The question is at which strain along [100] under uniaxial stress the volume per atom of Fe3NiP4 (Pm) reaches 11.09 Å³, within 0.02 Å³, and revTPSS calculations in VASP are used to find it. The choice is restricted to -1.5, 0, +1.5 and +3 %, since those are the only settings at which runs can be made.

At −1.5 %, the first result is 11.05 Å³. At this point the result is too low. We know that stretching a crystal usually gives it more volume, so the search moves to 0 %, and that run gives 11.14 Å³. The target of 11.09 Å³ lies between the results for −1.5 % and 0 %, which are neighbouring settings, but neither result is within the tolerance. The closest is −1.5 % at 11.05 Å³, and a straight line between the two results would reach the target at about −0.8 %.